### Finding a crystal with a set band gap among crystals that contain sulfur

Our task is to find, among 13 crystals that contain sulfur, a crystal whose band gap is 1.801 eV, within 0.080 eV. Each candidate is calculated in turn with PBE0, using VASP. Before these calculations, the structures were relaxed with a different method, r2SCAN+D3(BJ). Before any calculation, we already know the mean atomic mass of each candidate, as listed below.

| candidate | structure | mean atomic mass (u) |
|---|---|---|
| Bi5SbTe8S | Cm | 147.97 |
| ScInS3 | P3m1 | 51.19 |
| MgTiS3 | P4mm | 33.67 |
| Mo4Se7S | Pm | 80.72 |
| WMoSe2S2 | Pm | 83.64 |
| ZrSnS4 | P2/m | 56.36 |
| ZrS2 | CdI2 type | 51.78 |
| P2S3 | P2_1/c | 31.63 |
| Bi2S3 | Pnnm | 102.83 |
| Bi5SbTe4S5 | Cm | 122.49 |
| SnS2 | CdI2 type | 60.94 |
| As2S3 | P2_1/c | 49.20 |
| WMoTeSe2S | Pm | 99.57 |

To choose the next candidate, we use a trend seen in earlier results for crystals that contain sulfur: where the mean atomic mass is higher, the band gap is mostly smaller. The first candidate is ZrS2, and its band gap comes out as 2.350 eV. The result is above the target. We therefore try Mo4Se7S, with a higher mean atomic mass of 80.72 u, and obtain 2.018 eV. A straight line through the last two results puts the target at a mean atomic mass of about 99.64 u. Among the crystals left, WMoTeSe2S comes nearest, with 99.57 u, and it gives 1.888 eV. The last two results, joined by a straight line, reach the target at a mean atomic mass of roughly 112.19 u. Bi2S3, with 102.83 u, is the nearest candidate left, and its result is 1.825 eV. This crystal meets the requirement, which completes the search.